Question: which share of Sb replaced by As brings the lattice parameter c of Bi2Sb2Te3Se3 (Cm) to 19.5068 Å, within 0.0009 Å? We use PET-OMat-S+D3(BJ) calculations in UPET to find out. You can run the calculation at 0, 25, 50, 75 and 100 %, but at no other setting.

The search starts at 25 %, with a result of 19.5582 Å.

Too high. With only one run, the direction is unknown. So we try 75 % next and get 19.5063 Å.

That meets the target of 19.5068 Å. No more runs are needed.

An interpolation between the runs puts exactly 19.5068 Å at about 74.5 %.